Which pressure gives HfO2 (P2_1/c) the lattice parameter c we want?

At which pressure does the lattice parameter c of HfO2 (P2_1/c) reach 5.19 Å, to within 0.01 Å? Calculations with PBEsol in VASP 6.6.1 can answer that. Here the choice is restricted: a run can be set up at 0, 3, 6 and 9 GPa, but nowhere else.

At 0 GPa, the starting point, the result is 5.25 Å. It is well established that pressure usually shortens the lattice parameters. Given that the current value is too high, 3 GPa is the natural next choice, and it yields 5.19 Å. With that, the target of 5.19 Å is met within the tolerance after two runs.